**The volume per atom of crystals of space group R3m: a targeted search**

This protocol describes a search through 13 crystals of space group R3m for a volume per atom of 21.3 Å³, within 0.6 Å³. The candidates are calculated one by one with the unnamed plane-wave code at the r2SCAN+D3(BJ)-ATM level. The following table gives the known mean atomic mass of the candidates.

```
candidate    mean atomic mass (u)
GaAsTeSe2                   86.04
GaS                         50.89
GaSe                        74.35
MgZn3SiSnO8                 35.37
ZnAlSbSe                    73.27
GaInS2                      62.17
Al2GaIn2Sb5                 96.21
TiSiC2                      24.99
HfTi2Ta2Si5                 77.65
MgZnO2                      30.42
NaNbO3                      32.78
CsKNb2O6                    45.38
WTeS                       114.50
```

For crystals of space group R3m, earlier results indicate that the volume per atom is mostly larger when the mean atomic mass is higher. The next candidate is chosen with this in mind. The first candidate is Al2GaIn2Sb5. Its volume per atom comes out as 31.2 Å³. The value exceeds the target. A candidate with a lower mean atomic mass is GaInS2 (62.17 u), and its result is 24.0 Å³. Joining the two latest results by a straight line, we expect the target near a mean atomic mass of 49.41 u. We take GaS, whose mean atomic mass of 50.89 u is nearest, and obtain 21.7 Å³. This value matches the target of 21.3 Å³, so the crystal is the one sought, and we stop here.